### Finding a crystal with a target effective hole mass among crystals of three elements

This search asks which of 11 crystals of three elements reaches an effective hole mass of 0.42 mₑ, with a tolerance of 0.04 mₑ. The calculations use r2SCAN+rVV10 in VASP and treat the candidates one by one.

We can draw on earlier calculations here, since they give the minimum direct gap of every candidate. The table that follows summarizes them.

```
candidate  structure  minimum direct gap (eV)
SnPBr           P3m1                    1.344
PtSnS4          P2/m                    1.596
W4TeS7           R3m                    1.723
CrMoO6          Amm2                    2.066
WSeS          P6_3mc                    1.760
ZnSnSe2        P-6m2                    0.759
W3Te5Se           Cm                    1.127
MoH3F3           R3m                    3.443
HgSnS2           R3m                    1.235
Sn4TeSe3          Pm                    0.986
Sc5BN6           R32                    2.442
```

Earlier results for crystals of three elements show that those with a larger minimum direct gap mostly have a larger effective hole mass as well, and we can use this to guide our choice.

To get started, we calculate SnPBr and obtain 0.61 mₑ. This is too high, so we next try a crystal with a smaller minimum direct gap: W3Te5Se, whose minimum direct gap is 1.127 eV. It gives 1.21 mₑ. The rule of thumb did not work for W3Te5Se, whose result lies further from the target. The minimum direct gap is evidently not the whole story, and we keep searching. Since the result is too high, the next candidate should have a smaller minimum direct gap. ZnSnSe2, at 0.759 eV, gives 0.42 mₑ. Since this result falls within the tolerance, we have found the crystal that matches 0.42 mₑ, after three runs.